## Looking through crystals that contain germanium for a crystal of the right refractive index

Among 10 crystals that contain germanium, the goal is a refractive index of 2.19, within 0.05. Candidates are calculated individually with PBE using VASP. For each candidate we already have the minimum direct gap from earlier calculations:

| candidate | minimum direct gap (eV) |
|---|---|
| ZrHfGe2O6 (P4/mmm) | 1.4 |
| Sr2HfGeO6 (Fm-3m) | 4.2 |
| SiGe3O8 (P2) | 2.2 |
| TiGe2O6 (C222) | 4.0 |
| Si3GeO8 (C2) | 4.7 |
| Si9Ge (I-4) | 1.3 |
| Zn2SiGeN4 (P2_1) | 2.5 |
| TiGeO4 (I4_1md) | 1.3 |
| Si4GeC5 (I-4m2) | 1.6 |
| GeSnN2 (R3m) | 1.5 |

Among crystals that contain germanium, the earlier results show a trend: a larger minimum direct gap mostly comes with a lower refractive index. This tells us where to look. For the first calculation I took GeSnN2. The result is 2.80. That is too high, so the next candidate should have a larger minimum direct gap: Zn2SiGeN4, with 2.5 eV. It gives 2.31. This is too high. Going to a larger minimum direct gap leads to TiGe2O6, at 4.0 eV, which gives 1.72. After three runs, the search ends without a match. Going by the results so far and the rule that guided the search, the crystal we want should have a minimum direct gap between 2.5 eV and 4.0 eV, but none of the candidates left untried falls in that range. The closest result was that of Zn2SiGeN4, at 2.31.